### Locating the biaxial strain in the (111) plane at which AlN (rock salt) attains a given band gap

Using CP2K with PBE+D4, we determine the biaxial strain in the (111) plane at which the band gap of AlN (rock salt) comes to 4.193 eV, allowing a tolerance of 0.030 eV. Runs are limited to -1.6, -0.8, 0, +0.8 and +1.6 %, and no intermediate settings are available.

The initial calculation at 0 % yields 4.658 eV. This is too high, and a single run does not show which way to go, so a second run is made at −0.8 %. It gives 4.739 eV.

The last step went the wrong way, so the next run is at +1.6 %, on the other side. It gives 4.182 eV. This lies within the tolerance, and the search is complete after three runs in total.